### Locating a target minimum direct gap among crystals that contain chlorine

Among 12 crystals that contain chlorine, one with a minimum direct gap of 5.49 eV to within 0.20 eV is sought. Each candidate in turn is calculated with optB88-vdW in SIESTA 5.4.2.

The search can draw on the mean atomic mass of each candidate, already known and given in the table below.

\begin{tabular}{lr}
\hline
candidate & mean atomic mass (u) \\
\hline
LiInNCl (R3m) & 42.8 \\
ZrSnN2Cl2 (C2/m) & 51.5 \\
Sr2NCl (R-3m) & 56.2 \\
KPbCl3 (cubic perovskite) & 70.5 \\
AlClO (Pmmn) & 26.1 \\
ZnCl2 (R-3m) & 45.4 \\
Ca2H2BrCl (P4mm) & 32.9 \\
K5Br2Cl3 (Immm) & 46.2 \\
RbK2BiCl6 (Fm-3m) & 58.5 \\
CuCl (P4/nmm) & 49.5 \\
CaMgCd2Cl8 (P2/m) & 47.7 \\
Bi2Te2ICl (P3m1) & 139.3 \\
\hline
\end{tabular}

For crystals that contain chlorine, previous results indicate that the minimum direct gap is mostly smaller where the mean atomic mass is higher. The search uses this to select candidates.

1. The search starts with CuCl, which gives 1.07 eV.
2. The result is too low. The next candidate therefore has a lower mean atomic mass: AlClO, at 26.1 u, which gives 5.70 eV.
3. A straight line through the last two results suggests a mean atomic mass near 27.2 u. Ca2H2BrCl, at 32.9 u, is the nearest remaining candidate and yields 4.10 eV.

After three runs, the search closes without a crystal of the required kind. The rule applied throughout, together with the values obtained, points to a mean atomic mass between 26.1 u and 32.9 u, yet no remaining candidate lies in that range. Of the computed crystals, AlClO comes nearest, with 5.70 eV.